Share of Cd replaced by Hg and the volume per atom of CdS (wurtzite)

The share of Cd replaced by Hg required for CdS (wurtzite) to have a volume per atom of 25.473 Å³, within a tolerance of 0.040 Å³, is found through a series of PET-OMat-S+D3(BJ) calculations in UPET. Runs can be carried out at 0, 33.3, 66.7, 83.3 and 100 %, and at no other setting.

The opening run is made at 66.7 % and gives 25.720 Å³. This value is too high, and a single run does not show which direction to take, so a second run is made at 33.3 %. It gives 25.468 Å³. The result therefore matches the target of 25.473 Å³ within the tolerance, and no further runs are needed. Interpolation between the runs places a value of exactly 25.473 Å³ at about 34.0 %.